**Looking for the strain along [0001] under uniaxial stress that gives Ta4WN5 (P-6m2) the wanted uniaxial stress**

Task: tune the strain along [0001] under uniaxial stress until Ta4WN5 (P-6m2) has a uniaxial stress of −14.041 GPa, within 1.000 GPa. All runs are PET-OMat-S in UPET 0.3.1. The available settings are limited to -2, -1, +1 and +2 %, and the answer must be sought among these.

We started at +1 % and got 5.934 GPa. The value so far is too high. Since more stretching needs more tensile stress, the next run uses −2 %, which gives −14.078 GPa. That is within the tolerance, so the search stops here after two runs. For the record, interpolation between runs puts exactly −14.041 GPa at about −1.99 %.